At which biaxial strain in the (0001) plane does the minimum direct gap of MgGeO3 (R32) reach 5.001 eV, within 0.030 eV? Answered by HSE06 calculations in VASP 6.6.1. Structures were relaxed beforehand with PBEsol. Runs are possible only at -2.4, -1.2, 0, +1.2 and +2.4 %.

The first setting, 0 %, gives 4.877 eV.

Below target, direction unknown. Second run at +2.4 %: 4.507 eV.

By a linear estimate the target lies at about −0.8 %. Next run at −1.2 %, the nearest setting: 5.008 eV.

That meets the target of 5.001 eV within tolerance after three runs. Search complete.